Problem: at which share of Ga replaced by In does the maximum zone-centre vibration frequency of GaSb (zinc blende) reach 219.6 cm⁻¹, within 2.0 cm⁻¹? We answer this with calculations using PBEsol in VASP. Only the settings 0, 25, 50, 75 and 100 % are available for the calculations.

A first calculation at 25 % yields 208.9 cm⁻¹. The result is below the target. To learn which way the value moves, we run at 50 %. This gives 201.8 cm⁻¹. The value moved away from the target. So the next run is at 0 %, in the opposite direction. The result is 218.8 cm⁻¹. This is within the tolerance. The search ends here.

All runs from this exercise are collected in the following table. The order is the order of calculation.

| share replaced (%) | max. vibration at Γ (cm⁻¹) |
|---|---|
| 25 | 208.9 |
| 50 | 201.8 |
| 0 | 218.8 |